Calculations with CHGNet 0.3.0 in the chgnet package determine which pressure brings the lattice parameter a of Co2Ir (I4/mmm) to 2.635 Å, within 0.001 Å. Runs are possible only at the following settings: 0, 2.5, 5 and 10 GPa.

Starting point: 5 GPa, with a result of 2.622 Å. The current value is too low. Since pressure usually shortens the lattice parameters, the next run moves to 2.5 GPa, which gives 2.629 Å. By a linear estimate through the last two points, the target lies at about 0.4 GPa. The next run uses 0 GPa and yields 2.635 Å. The value is within the tolerance. The search ends.